Using the unnamed code with r2SCAN, I searched for the pressure at which the Drude plasma energy of In2Au (antifluorite) comes to 7.70 eV, within 0.02 eV. For this check, the available settings are 0, 2, 4 and 8 GPa, so the answer has to come from one of those.

Run 1 at 0 GPa comes out at 7.55 eV. The value from the first run is too low, and that run used the end setting of the range. So the only settings worth trying are on the opposite side. With 4 GPa the result is 7.78 eV. The last two runs, joined by a straight line, hit the target at roughly 2.6 GPa. 2 GPa is the nearest setting I can use, and it gives 7.70 eV. That is within the tolerance, so the search stops here.